The question was which of these 10 crystals that contain carbon reaches a minimum direct gap of 1.42 eV, give or take 0.20 eV. I worked through them one by one with HSE06@PBE in GPAW. The crystal structures I started from were relaxed with PBEsol. I already had the mean atomic mass for all of them:

\begin{tabular}{lrr}
\hline
candidate & structure & mean atomic mass (u) \\
\hline
SiC2 & P-3m1 & 17.37 \\
Cs2PdC2 & P-3m1 & 79.25 \\
BaCdC2O6 & R-3m & 36.98 \\
CaCO3 & R-3c & 20.02 \\
Ca6TeCN2 & P4/mmm & 40.81 \\
ZnCN2 & I-42d & 26.35 \\
ZrC & P6\_3mc & 51.62 \\
Si3SnC4 & P3m1 & 31.38 \\
Si2CO6 & C222 & 18.24 \\
Sn2CO2 & I-4m2 & 56.29 \\
\hline
\end{tabular}

The choice was guided by earlier results on crystals that contain carbon: those with a higher mean atomic mass mostly have a smaller minimum direct gap. The first candidate was BaCdC2O6. Its minimum direct gap is 4.85 eV. The result exceeded the target, and a candidate with a higher mean atomic mass was chosen, Sn2CO2 at 56.29 u. This gave 1.34 eV. So this one fits, and I did not need to look further.